# Selecting from crystals of space group P2 by density

We look for a crystal with a density of 3.46 g/cm³ within 0.10 g/cm³ among 8 crystals of space group P2. Each candidate gets its own LDA calculation in GPAW 26.7.0.

The candidates and their known mean atomic masses:

\begin{tabular}{lr}
\hline
candidate & mean atomic mass (u) \\
\hline
YScTa2O8 & 52 \\
Sc2TaNbO8 & 41 \\
HfSiSnO6 & 47 \\
SiSnPbO6 & 50 \\
GaSiGe2 & 61 \\
HfTi2VO8 & 38 \\
SiSnCO6 & 28 \\
AlSiGeO6 & 25 \\
\hline
\end{tabular}

Earlier results for crystals of space group P2 show that those with a higher mean atomic mass mostly have a higher density. We use this to guide the choice. The search begins with HfTi2VO8 and obtains 5.45 g/cm³. Too high, so we turn to a lower mean atomic mass and pick AlSiGeO6 (25 u). The result is 2.61 g/cm³. A straight line through the last two results places the target at a mean atomic mass of about 29 u. Among the remaining candidates, SiSnCO6 comes nearest, with 28 u, and gives 3.77 g/cm³. We now compare the remaining candidates with the range that the search rule and the results define: a mean atomic mass between 25 u and 28 u. None of them lies inside it, and the search closes here. The nearest value so far is 3.77 g/cm³, for SiSnCO6.